# A search among crystals that contain silicon for a specified estimated Vickers hardness

Among 13 crystals that contain silicon, a crystal with an estimated Vickers hardness of 5.9 GPa, within 0.6 GPa, is sought. The candidates are calculated individually with GFN1-xTB in tblite 0.8.0.

Earlier calculations provide the bulk modulus for every candidate, as given in the following table.

```
candidate,structure,bulk modulus (GPa)
Si7Ge4Sn3,Cm,75.06
SiGe4Sn,C2,52.31
Si5SnN8,R-3m,230.03
Si3Ge2SnC2,P3m1,98.80
Si5CN8,I-4,240.70
Si9Sn,I-4,85.89
Si2Ge3C,P3m1,90.59
Si3GeSn4,Cm,60.77
SiGeSn2,Imm2,65.14
Si5Sn3,P3m1,65.97
Si5GeSn2,Cmm2,70.69
Si9Sn,R3m,78.54
SiGe8Sn3,P31m,65.78
```

Earlier results for crystals that contain silicon show that those with a higher bulk modulus mostly also have a higher estimated Vickers hardness. This relation guides the choice of the next candidate.

1. The first candidate is SiGe4Sn, with an estimated Vickers hardness of 4.9 GPa.
2. The last value being too low, Si3GeSn4 follows, with a higher bulk modulus of 60.77 GPa. It returns 3.1 GPa.
3. The value for Si3GeSn4 runs counter to the rule of thumb, moving away from the target. Bulk modulus is therefore not the sole guide, and further candidates are considered. Since the value falls short of the target, the next candidate has a higher bulk modulus. This is Si9Sn (I-4) (85.89 GPa), which yields 6.6 GPa.
4. A straight line through the last two results puts the target at a bulk modulus of about 80.87 GPa. Of the remaining candidates, Si9Sn (R3m) comes closest (78.54 GPa), and it gives 5.9 GPa.

The result for Si9Sn (R3m), 5.9 GPa, is within tolerance, completing the search after four runs.